## Adjusting pressure to reach a chosen lattice parameter c for ZnSiAs2 (I-42d)

Aim: find the pressure at which ZnSiAs2 (I-42d) has a lattice parameter c of 10.8091 Å, within 0.0040 Å. The runs use PBEsol+D3 in GPAW. Only 0, 0.5, 1, 1.5 and 2 GPa are on offer as run settings.

A first calculation at 0 GPa comes out at 10.8533 Å. 0.5 GPa was chosen next because pressure usually shortens the lattice parameters and the last value was too high. It comes out at 10.8314 Å. By a linear estimate the target sits at about 1.01 GPa, so the next run is at the nearest available setting, 1 GPa. Result: 10.8096 Å. This meets the target of 10.8091 Å to within the tolerance, and the search ends.